## Adjusting the strain along a shortest lattice vector under uniaxial stress to reach a required density of states at the Fermi level of WMoTe4 (single layer)

The aim is to find the strain along a shortest lattice vector under uniaxial stress that brings the density of states at the Fermi level of WMoTe4 (single layer) to 0.13 states/eV per atom, with a tolerance of 0.01 states/eV per atom. Runs were done with PBE in VASP. All structures were relaxed with PBEsol before these calculations were carried out. Apart from -2, -1, 0, +1 and +2 %, no settings are accessible to the runs.

The initial run was done at 0 % and yields 0.19 states/eV per atom. Because the value lies above the target and the direction is unknown after one run, a run at +2 % followed. It gives 0.13 states/eV per atom. With this, the tolerance is satisfied and the search was stopped.